### A target surface energy among films that contain tungsten

The aim is to find, among 14 films that contain tungsten, one with a surface energy of 1.044 J/m² to within 0.100 J/m². Each candidate was calculated in turn with PBEsol in the unnamed code.

The mean nearest-neighbour distance of each candidate is already known from earlier calculations:

```
candidate      crystal structure    film  mean nearest-neighbour distance (Å)
TiWO5(100)                Pmn2_1   3.8 Å                                1.778
TiWO4(100)                  Pmma   3.9 Å                                1.848
TiWC2(11-20)                R-3m   6.1 Å                                2.053
NiWO4(010)                  P2/c   5.6 Å                                1.808
W3Mo(010)                   Cmmm   8.9 Å                                2.663
W3Si5Ge(100)                Fmm2   6.8 Å                                2.530
VW3(010)                    Cmmm   4.4 Å                                2.564
WMo(010)                    Cmmm   6.7 Å                                2.662
WSiC2(11-20)              P6_3mc   4.6 Å                                1.864
W2B(101)                  I4/mcm   5.4 Å                                2.286
TiW(001)                  P2_1/m   5.1 Å                                2.525
NbWO4(010)                  Cmmm   3.5 Å                                1.955
Ta2RuW(110)               P4/mmm   6.7 Å                                2.678
TaNbVWO8(010)               Imm2  10.2 Å                                1.918
```

Going by earlier results for films that contain tungsten, candidates with a larger mean nearest-neighbour distance should mostly have a higher surface energy, so the choice is made on that basis. For W2B(101), the first candidate, the surface energy is 3.693 J/m². The value is too high, so the next candidate, TiWO5(100), has a smaller mean nearest-neighbour distance (1.778 Å). It yields 0.485 J/m². A straight line through the last two results puts the target at a mean nearest-neighbour distance of about 1.867 Å. Of those left, WSiC2(11-20) comes nearest (1.864 Å), and it gives 2.047 J/m². The last two results, taken on a straight line, point to a mean nearest-neighbour distance near 1.809 Å. Next is NiWO4(010), closest at 1.808 Å. It gives 1.055 J/m². This is the crystal sought, so the search ends here.